Calculations with LDA in VASP were run on 8 crystals of space group R3m that contain arsenic, one at a time, to find one whose mean nearest-neighbour distance reached 2.48 Å within 0.02 Å.

The table gives the known mean atomic mass of every candidate.

\begin{tabular}{lr}
\hline
candidate & mean atomic mass (u) \\
\hline
B4Sb2AsN & 47.0 \\
In4Sb2AsN & 99.0 \\
Al2Ga3As2P3 & 50.6 \\
Ga4Sb2AsN & 76.4 \\
Al4Sb2AsN & 55.0 \\
GaB3As4 & 50.2 \\
AlInAs2 & 72.9 \\
Al2Ga2InAs5 & 68.3 \\
\hline
\end{tabular}

Previous results for crystals of space group R3m that contain arsenic had shown that the mean nearest-neighbour distance was mostly larger where the mean atomic mass was higher. This was used to pick candidates.

The search began with Al2Ga2InAs5. Result: 2.45 Å. Since the value was too low, the next candidate needed a higher mean atomic mass. Ga4Sb2AsN, at 76.4 u, was run and gave 2.31 Å. The run on Ga4Sb2AsN did not follow the rule of thumb and took the result away from the target. Other factors besides the mean atomic mass were at work. The search went on. Since the value was too low, the next candidate needed a higher mean atomic mass. In4Sb2AsN, at 99.0 u, was run and gave 2.49 Å. The value fell within the tolerance, so the search ended with this crystal.